Using PET-OMAD-S in UPET, the longitudinal speed of sound of 11 crystals that contain calcium is calculated one at a time until one comes to 4.2 km/s, within 0.1 km/s.

The mean atomic mass of each candidate is already known and is listed below.

```
candidate            mean atomic mass (u)
CaCd (CsCl type)                     76.2
BaCaPd4Bi4 (I4/mmm)                 143.9
Ca6Bi3Br2Cl (P31m)                   88.6
Ca2GaSb (Amm2)                       67.9
CaRh2Ge2 (I4/mmm)                    78.2
CaNi2Si2 (I4/mmm)                    42.7
CaCuPt4 (Cmmm)                      147.3
Ca3PbS4 (Pm-3m)                      57.0
BaCaSi4 (P2/m)                       48.3
CaZnAsF (P4/nmm)                     49.8
CaZn2As2 (P-3m1)                     64.1
```

What helps here is that, for crystals that contain calcium, earlier results show a higher mean atomic mass mostly going with a lower longitudinal speed of sound. I picked candidates on that basis. The first candidate was Ca3PbS4, with a longitudinal speed of sound of 5.1 km/s. Since the result is above the target, I moved to a higher mean atomic mass and took Ca6Bi3Br2Cl (88.6 u), which gave 2.9 km/s. A linear estimate from the last two results points to a mean atomic mass of about 69.9 u. I took Ca2GaSb, the nearest of those left with 67.9 u, and got 4.1 km/s. That matches the target of 4.2 km/s within the tolerance, so this is the crystal I was looking for. It took three runs to find it.